Task: find the pressure at which the density of TaNb4N5 (R-3m) reaches 10.188 g/cm³, within 0.020 g/cm³. Each run calculates the density with PBEsol in VASP. Runs are possible only at 0, 4, 8, 12 and 16 GPa.

At 0 GPa, the first calculation gives 9.848 g/cm³. The current value is too low. Since pressure raises the density, the next run uses 4 GPa, which gives 9.963 g/cm³.

From a straight line through the last two results, the target lies near 11.8 GPa. At 12 GPa, the closest available setting, the result is 10.179 g/cm³. This is within the tolerance, so the search ends.

The table below lists all runs described above, in the order in which they were made.

```
pressure (GPa)  density (g/cm³)
0                         9.848
4                         9.963
12                       10.179
```